### Strain along [100] under uniaxial stress and the volume per atom of ZnAg2SiSe4 (I-4)

Target: a volume per atom of 24.959 Å³ ± 0.005 Å³ for ZnAg2SiSe4 (I-4), by adjusting the strain along [100] under uniaxial stress. Calculations: MACE-MPA-0, MACE. Settings available for runs: -1, 0, +1 and +2 %. Intermediate values are not covered.

We start at 0 % and obtain 24.927 Å³. The current result is too low, and stretching a crystal usually gives it more volume. The search therefore moves to +1 % and obtains 24.960 Å³. The result lies within the tolerance, and the search ends after two runs.